The aim is to find which of 11 crystals that contain nitrogen has a longitudinal speed of sound of 7.196 km/s, within 0.100 km/s. The longitudinal speed of sound is calculated for one candidate at a time, with PET-OMAD-S in UPET. The candidates are listed below together with their volume per atom. Each value is taken from earlier calculations.

| candidate | structure | volume per atom (Å³) |
|---|---|---|
| TaNb2N3 | R32 | 10.7 |
| Lu3TiN4 | Pm-3m | 11.8 |
| ScTiN2 | P4/mmm | 10.1 |
| TiTaN | P31m | 12.5 |
| Sc4SN3 | Pm-3m | 12.6 |
| Al5GaN6 | Pm | 10.6 |
| LiCdN | half-Heusler | 12.5 |
| HfNbV2N4 | P-6m2 | 9.6 |
| Hf3Si3N8 | P-6 | 13.4 |
| HfTaNb4N6 | Amm2 | 10.6 |
| YGaN2 | Cm | 14.1 |

Earlier results for crystals that contain nitrogen show that those with a larger volume per atom mostly have a lower longitudinal speed of sound. This guides the choice of candidates. The search starts with Lu3TiN4, which gives 6.100 km/s. A result that is too low calls for a smaller volume per atom. The candidate Al5GaN6 has 10.6 Å³. It yields 9.542 km/s. Since the result is too high, TaNb2N3 is chosen next for its larger volume per atom of 10.7 Å³. It yields 7.261 km/s. This value is within the tolerance. The search thus ends after three runs with this crystal.